I tried to determine the share of Ta replaced by V at which TaB (Cmcm) reaches a lattice parameter c of 4.4707 Å, allowing a deviation of 0.0200 Å. All runs were done with PET-MAD-S 1.6 in UPET. I could only run the calculations at 0, 25, 50, 75 and 100 %.

I began with a run at 0 %, which gave 4.6336 Å. I began with the extreme setting, but the value it gave was too high. All remaining settings lay on one side of it. With 25 % I obtained 4.5662 Å. The straight line through the two most recent points meets the target at about 60 %, so I chose 50 % as the nearest possible setting. This gave 4.4774 Å. That is close enough to the target of 4.4707 Å, and the search ended after three runs.

All of the runs from this section are summarised below in the order they were made.

| share replaced (%) | c (Å) |
|---|---|
| 0 | 4.6336 |
| 25 | 4.5662 |
| 50 | 4.4774 |